Here is how I searched 14 crystals of three elements for a bulk modulus of 44 GPa, to within 9 GPa. Each candidate was calculated separately with PET-OMat-S in UPET 0.3.1.

I already had the volume per atom of every candidate from previous calculations, listed below.

| candidate | volume per atom (Å³) |
|---|---|
| Co3Ir2Si10 (R-3m) | 13.995 |
| GaCuSi (P-43m) | 16.141 |
| Pb5SeS4 (Immm) | 27.668 |
| CoAgSn (I4/mmm) | 17.207 |
| TiTa2Ru3 (P4/mmm) | 15.504 |
| TaNb4C5 (Amm2) | 11.725 |
| CdPbS2 (C2/m) | 23.986 |
| VPO4 (I-4) | 17.987 |
| Ti3MoN2 (Pc) | 12.511 |
| Nb3CN2 (P-6m2) | 11.333 |
| NiCu3Pt (P3m1) | 13.729 |
| NiPtW2 (Pmm2) | 14.601 |
| LaClO (P4/nmm) | 19.855 |
| TiNbSi2 (Pmmm) | 15.384 |

Earlier results for crystals of three elements show that those with a larger volume per atom mostly have a lower bulk modulus, so I used that to guide my choice. I started with Nb3CN2, whose bulk modulus came out at 296 GPa. That was too high. I tried CdPbS2 next, with a volume per atom of 23.986 Å³, which is larger, and found 58 GPa. The result exceeded the target, and a candidate with a larger volume per atom was chosen, Pb5SeS4 at 27.668 Å³. This gave 49 GPa. So this one fits, and I did not need to look further.